This entry determines the strain along [11-20] under uniaxial stress at which MoS2 (P6_3/mmc) attains a minimum direct gap of 1.719 eV, within a tolerance of 0.007 eV. The calculations use PBE and were run in FLEUR. Before these calculations, the structures were relaxed with a different method, PBE+D3(BJ). Only the settings -1.5, -0.75, 0, +0.75 and +1.5 % are accessible to calculation.

Starting at 0 %, one obtains 1.701 eV. As the result is too low and its dependence on the setting is not yet known, a second run is carried out at +1.5 %. The value obtained is 1.637 eV. Drawing a straight line through the two most recent results, one expects the target at roughly -0.42 %. At -0.75 %, the nearest setting to this, the value is 1.734 eV. The search ends without a setting that satisfies the tolerance. The closest result, 1.734 eV, belongs to -0.75 %. The target of 1.719 eV lies between the results for -0.75 % and 0 %, and a straight line between them meets it at about -0.41 %.